Target: a minimum direct gap of 5.2 eV, within 0.2 eV, among 11 crystals that contain potassium. Candidates are calculated one at a time with PBE0@PBE in GPAW. Geometry relaxation was done separately, with r2SCAN.

Candidates, with mean atomic mass as already known:

| candidate | structure | mean atomic mass (u) |
|---|---|---|
| K2PtBr6 | Fm-3m | 83.63 |
| KCa4AsO3 | P-6m2 | 35.81 |
| K3TaNb2O9 | Amm2 | 41.87 |
| KMgP | P4/nmm | 31.46 |
| KNa2InF6 | Fm-3m | 31.39 |
| KAlSnO4 | P31c | 35.54 |
| KAlGeO4 | P31c | 28.96 |
| K2PdBr4 | P4/mmm | 72.03 |
| CsK2Sb | Heusler | 83.22 |
| KAlSiO4 | P31c | 22.59 |
| K2Te | antifluorite | 68.60 |

For crystals that contain potassium, earlier results indicate that minimum direct gaps mostly fall as mean atomic masses rise. Candidates are chosen accordingly. First candidate: KCa4AsO3. Its minimum direct gap is 3.0 eV. Below target. KAlSiO4, whose mean atomic mass is lower at 22.59 u, gives 7.1 eV. Linear estimate: target at mean atomic mass ≈ 28.72 u. The closest remaining candidate, KAlGeO4 at 28.96 u, gives 6.5 eV. Above target. KAlSnO4, whose mean atomic mass is higher at 35.54 u, gives 5.2 eV. This crystal is the one sought. Search complete.